**Finding the biaxial strain in the (001) plane that gives Ga2InP3 (Imm2) a target strain normal to the plane**

We want the strain normal to the plane of Ga2InP3 (Imm2) to come to −0.9 %, give or take 0.2 %, and we look for the biaxial strain in the (001) plane that does this. Each run is a PET-MAD-S 1.6 calculation in UPET. Our choice is restricted to -2, -1, +1 and +2 %, because these are the only settings at which a run can be done.

We begin with −1 %, which gives 1.0 %. At this point the value is too high. Recall that a crystal that is stretched in a plane usually gets thinner across it. Following this, we move to +2 %, which gives −2.0 %. Drawing a straight line through the last two points, we expect the target at about +0.9 %. At +1 %, the nearest setting we can use, the result is −1.0 %. This matches the target of −0.9 % within the tolerance, so the search stops after three runs.